Which of 11 crystals that contain tellurium has a density of 8.52 g/cm³, within 0.10 g/cm³? The density is calculated with r2SCAN+SOC in the unnamed plane-wave code, one candidate at a time. Known values of mean atomic mass for the candidates are listed below.

```
candidate           mean atomic mass (u)
PtGeTeSe (P4/mmm)                  118.6
Li2HgPbTe4 (I-42m)                 116.5
ScTe (rock salt)                    86.3
HgPb2Te2Se (P-3m1)                 158.2
TlCuTe2 (I-42d)                    130.8
MgPb5Te3Se3 (P3m1)                 140.0
CdAg2SiTe4 (I-42m)                 108.3
CaZn5Te6 (P-31m)                    94.4
CdHgTeS (P4/mmm)                   118.2
TlAgTe (Pnma)                      146.6
YCuTe2 (I-42d)                     101.9
```

The choice is guided by earlier results for crystals that contain tellurium. In these, a higher mean atomic mass mostly accompanies a higher density.

1. For the first candidate, Li2HgPbTe4, the calculated density is 5.74 g/cm³.
2. A value below the target calls for a higher mean atomic mass. The choice is HgPb2Te2Se, whose mean atomic mass is 158.2 u, and its result is 8.57 g/cm³.

This crystal is the one sought, and the search ends.